Sought is the biaxial strain in the plane normal to [111] at which SrTiO3 (cubic perovskite) has an energy above the undeformed crystal of 2.3 meV/atom, within 0.8 meV/atom. Calculations with PBE in the unnamed plane-wave code are used. Results can be obtained at +0.5, +1, +1.5, +2 and +2.5 % and at no intermediate or additional settings.

The calculation at +0.5 % yields 0.7 meV/atom. It is known that the energy rises as the crystal is deformed further. With the current value too low, +1.5 % was therefore chosen next, and 5.9 meV/atom was obtained. A run at +1 %, between +0.5 % and +1.5 % where the target lies, yields 2.6 meV/atom. Since the target is reached within the tolerance, the search is complete.